Matching a target band gap within a set of crystals of space group P2_12_12 that contain oxygen

In this example we have 9 crystals of space group P2_12_12 that contain oxygen and want to find one whose band gap is 3.1 eV, within 0.1 eV. The band gap is calculated for one candidate at a time, using PBEsol in Quantum ESPRESSO 7.5.

The following table lists the candidates together with their mean atomic mass, which is already known.

| candidate | mean atomic mass (u) |
|---|---|
| HfGeO4 | 52.52 |
| HfO2 | 70.16 |
| NbAlO4 | 30.65 |
| HfSnO4 | 60.20 |
| MgNb2O6 | 34.01 |
| NaAgH2O2 | 27.48 |
| HfTiO4 | 48.39 |
| ZrHfO4 | 55.62 |
| SiGeO4 | 27.45 |

Earlier work on crystals of space group P2_12_12 that contain oxygen shows a trend that helps here, since a higher mean atomic mass tends to come with a larger band gap. Following this trend, we can pick the next candidate more sensibly. For ZrHfO4, the first candidate, the result is 4.4 eV. To bring the value down toward the target, we pick a crystal with a lower mean atomic mass, namely NbAlO4 with 30.65 u. It yields 2.3 eV. The result is too low. Following our rule, we turn to HfTiO4, which has a higher mean atomic mass of 48.39 u, and obtain 2.7 eV. This is too low, so we next try a crystal with a higher mean atomic mass: HfGeO4, whose mean atomic mass is 52.52 u. It gives 3.1 eV. That is close enough to 3.1 eV, which makes this crystal the one we wanted. We needed four runs to find it.